Selecting one of the crystals of space group P-43m by its band gap

A crystal with a band gap of 4.2 eV, within 0.1 eV, is sought among 11 crystals of space group P-43m. One candidate at a time is calculated with revPBE in SIESTA 5.4.2. We list the volume per atom of the candidates in the table below. The values are taken from earlier calculations.

| candidate | volume per atom (Å³) |
|---|---|
| CuAg3Cl4 | 26.491 |
| Sc3GaN4 | 14.222 |
| Cu3AgCl4 | 22.673 |
| AlBi3N4 | 19.067 |
| Hf3SnO8 | 11.534 |
| AlIn3N4 | 14.949 |
| AlGa3Sb4 | 31.271 |
| Hf3SiO8 | 10.767 |
| Y3GaN4 | 17.004 |
| Hf3TiO8 | 11.130 |
| GaIn3N4 | 15.527 |

The choice of candidates is guided by earlier results for crystals of space group P-43m. In these, the band gap is mostly smaller when the volume per atom is larger. For GaIn3N4, the first candidate, the band gap is 0.0 eV. Since the value is too low, Hf3SiO8 is taken next for its smaller volume per atom of 10.767 Å³. The result is 4.2 eV. The search ends with Hf3SiO8, whose value of 4.2 eV meets the target. This required two runs.